Target: an effective hole mass of 3.9 mₑ, within 0.1 mₑ. Candidates: 9 crystals of 5 elements. Method: PBE in CP2K, one candidate at a time. Earlier calculations provide the band gap for all candidates, as listed here.

```json
[
  {"candidate": "Al2GaIn3As3P3 (Cm)", "band gap (eV)": 0.73},
  {"candidate": "HfSiGeSnO8 (Cmm2)", "band gap (eV)": 1.69},
  {"candidate": "Li2In2SiGe3O12 (P1)", "band gap (eV)": 2.62},
  {"candidate": "MgTiGeSnO6 (R3)", "band gap (eV)": 1.10},
  {"candidate": "Li4TaNb3Ge4O20 (Pm)", "band gap (eV)": 3.43},
  {"candidate": "Y3Sc2Al6InN12 (P31m)", "band gap (eV)": 2.02},
  {"candidate": "Ga4Au4TeSe6S (Amm2)", "band gap (eV)": 0.59},
  {"candidate": "Hf4TiSi2SnO16 (P-4m2)", "band gap (eV)": 3.55},
  {"candidate": "KHf2AlS5O (Amm2)", "band gap (eV)": 1.07}
]
```

Earlier results for crystals of 5 elements show that those with a larger band gap mostly have a larger effective hole mass. This guides the choice.

The search begins with Y3Sc2Al6InN12, which gives 1.1 mₑ. This falls short. The next candidate, Hf4TiSi2SnO16, has a larger band gap of 3.55 eV. Its result is 3.9 mₑ. This crystal is the match. The search took two runs.